The aim is to find, among 10 crystals that contain lithium, a crystal whose shear modulus is 15.55 GPa within 3.00 GPa. Each candidate is calculated in turn with MACE-MPA-0+D3(BJ) in MACE.

The table below gives the formation energy of each candidate. All values come from earlier calculations.

```
candidate         formation energy (eV/atom)
Li3NO4 (Pnma)                          -1.36
LiAsBr4 (C2/m)                         -1.08
NaLiTe (P4/nmm)                        -1.04
Li3Al2GaS6 (C2)                        -1.09
NaLiTa2O6 (R3)                         -2.87
Li4TaNb3O12 (R3)                       -2.74
LiInSn2O6 (Pmm2)                       -1.71
Li2ReCl6 (R-3)                         -1.37
Li2MgO2 (P-3m1)                        -2.39
NaLiTaNbO6 (R3)                        -2.76
```

The choice of candidates is guided by earlier results for crystals that contain lithium. In these, the shear modulus is mostly lower when the formation energy is higher.

The first calculation, for Li2MgO2, gives 83.97 GPa.

Since the value is too high, LiAsBr4 is taken next for its higher formation energy of -1.08 eV/atom. The result is 9.83 GPa.

A linear estimate gives a formation energy of about -1.18 eV/atom. Among the remaining candidates, Li3Al2GaS6 comes closest at -1.09 eV/atom. It gives 18.43 GPa.

Li3Al2GaS6 meets the target with 18.43 GPa after three runs.